# A search among crystals that contain magnesium for a given transverse speed of sound: progress report

This search covers 11 crystals that contain magnesium. The aim is a transverse speed of sound of 2.93 km/s, with a tolerance of 0.07 km/s, and the transverse speed of sound is computed with SevenNet-0 in SevenNet for one candidate at a time. Previous calculations supply the mean nearest-neighbour distance of each candidate. They are summarised in the following table.

| candidate | structure | mean nearest-neighbour distance (Å) |
|---|---|---|
| Mg2SeS | R-3m | 2.670 |
| MgZn4O5 | R3m | 2.000 |
| MgSiAs2 | I-42d | 2.449 |
| Mg4Si2GeSnN8 | P1 | 1.881 |
| MgZnO2 | P-4m2 | 1.997 |
| MgWO4 | Cmcm | 1.854 |
| Mg4HfTiO8 | P222_1 | 1.993 |
| MgSi2Ge2Sn3N8 | P1 | 1.893 |
| Mg3CdTe2S2 | Cmm2 | 2.586 |
| MgHfCdGeO6 | R3 | 1.988 |
| MgGa2Te4 | I-4 | 2.696 |

For crystals that contain magnesium, previous results suggest that the mean nearest-neighbour distance and the transverse speed of sound tend to move in opposite directions: a larger mean nearest-neighbour distance mostly means a lower transverse speed of sound. The search makes use of this.

For the first candidate, Mg3CdTe2S2, the result is 1.94 km/s. This falls short of the target. A candidate with a smaller mean nearest-neighbour distance is needed, and MgZn4O5, with a mean nearest-neighbour distance of 2.000 Å, gives 2.80 km/s. Drawing a straight line through the last two results, we expect the target at a mean nearest-neighbour distance of roughly 1.911 Å. MgSi2Ge2Sn3N8, with 1.893 Å, is the nearest remaining candidate and gives 2.91 km/s. With this value inside the tolerance, the search is complete and this crystal is the answer.